# Finding the biaxial strain in the (0001) plane that gives ZnBeS2 (P3m1) a chosen band gap

We want the biaxial strain in the (0001) plane that brings the band gap of ZnBeS2 (P3m1) to 4.51 eV, to within 0.02 eV. Calculations with G0W0@PBE in VASP are used to find it. The crystal structures were relaxed beforehand with PBEsol, a different method from the one used for these values. Runs are limited to -3, -1.5, 0, +1.5 and +3 %, and no other setting can be chosen.

The search begins with a run at −1.5 %, which gives 4.22 eV. The value is too low. With only one run we cannot tell the direction, so we try 0 % next and get 4.37 eV.

From a straight line through the last two points, the target should lie near +1.4 %. The nearest setting we can use is +1.5 %, and it gives 4.50 eV. That is close enough to 4.51 eV to fall within the tolerance, and the search stops after three runs.